**Setting the minimum direct gap of CaClF (P4/nmm) through the pressure**

The task was to find, by calculation with LDA (VWN) in FLEUR, the pressure at which CaClF (P4/nmm) has a minimum direct gap of 5.326 eV within 0.008 eV. Before these calculations, the structures had been relaxed with PBEsol. I should say that runs are possible at 0, 2, 4 and 6 GPa and at nothing in between.

The first run, at 0 GPa, gave 5.380 eV. The first run was at one end of the available settings, and its result came out too high. That leaves only the settings on one side, so the next run used 4 GPa, which gives 5.275 eV. A straight line through the last two runs reaches the target at about 2.1 GPa. The nearest setting available is 2 GPa, which gave 5.325 eV. This result is close enough to 5.326 eV, so no further runs are needed. The search took three runs in total.